Among 9 crystals of the WC type, a crystal is sought whose Young's modulus equals 100.9 GPa, within 20.0 GPa. Each candidate is calculated in turn with LDA in VASP. Earlier calculations give the mean nearest-neighbour distance of each candidate, as listed below.

| candidate | mean nearest-neighbour distance (Å) |
|---|---|
| TaN | 2.2072 |
| NbN | 2.2048 |
| CoAg | 2.6413 |
| WN | 2.1754 |
| WC | 2.1848 |
| WP | 2.4395 |
| AlAg | 2.7377 |
| NiAg | 2.6426 |
| RhW | 2.7025 |

Among crystals of the WC type, a larger mean nearest-neighbour distance has mostly gone with a lower Young's modulus in earlier results. The choice of candidate follows this.

1. First in line is WN. Its calculated Young's modulus is 495.2 GPa.
2. A larger mean nearest-neighbour distance is needed after this high result, and CoAg, at 2.6413 Å, is calculated next, giving 153.9 GPa.
3. Joining the last two results by a straight line gives a mean nearest-neighbour distance of roughly 2.7136 Å for the target. With a mean nearest-neighbour distance of 2.7025 Å, RhW is the closest of those left, and its result is 326.8 GPa.
4. For RhW, the result departs from the target instead of approaching it, so the mean nearest-neighbour distance alone does not decide the outcome. The search goes on. Because the last result is too high, AlAg is chosen next for its larger mean nearest-neighbour distance, 2.7377 Å. It yields 102.1 GPa.

In total four runs were needed to find the crystal that was looked for.